## The biaxial strain in the (0001) plane at which LuPtSn (P-62m) has the wanted mean nearest-neighbour distance

Goal: find the biaxial strain in the (0001) plane at which LuPtSn (P-62m) has a mean nearest-neighbour distance of 2.8655 Å (±0.0010 Å). All runs used r2SCAN in VASP. Runs are only available at 0, +1, +2 and +3 %.

I started at 0 % and got 2.8426 Å. Since stretching a crystal usually moves its atoms apart and the value so far is too low, +1 % is the next setting to try. It gives 2.8517 Å. Right direction, but not far enough, so next is +2 %: 2.8556 Å. Not far enough yet. Going further, to +3 %, gives 2.8648 Å. That meets the target of 2.8655 Å within the tolerance, so no further runs are needed.